## A target bulk modulus among crystals that contain caesium

The task is to pick, from 11 crystals that contain caesium, one with a bulk modulus of 12 GPa, allowing 2 GPa either way. The bulk modulus of each candidate is calculated with MACE-MPA-0+D3(BJ) in MACE, one at a time. Before starting, it helps to look at the formation energy of the candidates, which earlier calculations have already provided.

```
candidate     structure  formation energy (eV/atom)
Cs3AgO         P6_3/mmc                     -0.6751
Cs2Ag2SiGeO6         C2                     -1.6878
CsRbO2             Pmmm                     -1.2301
Cs2ZnS2O6          R-3m                     -1.7513
CsZr2BiO6        P4/mmm                     -2.6472
Cs2Pt3Se2S2        Fmm2                     -0.7234
Cs3TaNb2O9         P4mm                     -2.6069
Cs2GeI6           Fm-3m                     -1.1629
CsRbNi2Cl6        P-6m2                     -1.3920
Cs2Pb2Br3Cl3       Fmmm                     -1.6391
Cs2BiSbO4            C2                     -1.6275
```

To choose among the candidates, we relied on a trend seen in earlier results for crystals that contain caesium: a higher formation energy mostly goes with a lower bulk modulus.

We start with Cs2Ag2SiGeO6. Its bulk modulus is 41 GPa.

This is too high, so we next take a crystal with a higher formation energy: CsRbO2, whose formation energy is -1.2301 eV/atom. It gives 24 GPa.

A linear estimate from the last two results points to a formation energy of roughly -0.9070 eV/atom. Among the crystals not yet calculated, Cs2Pt3Se2S2 is nearest at -0.7234 eV/atom, and we obtain 24 GPa.

The result is above the target. Following the rule of thumb, we turn to a higher formation energy and try Cs3AgO (-0.6751 eV/atom), which gives 12 GPa.

This crystal is therefore the one we set out to find, with 12 GPa as the target, and no further candidates needed checking.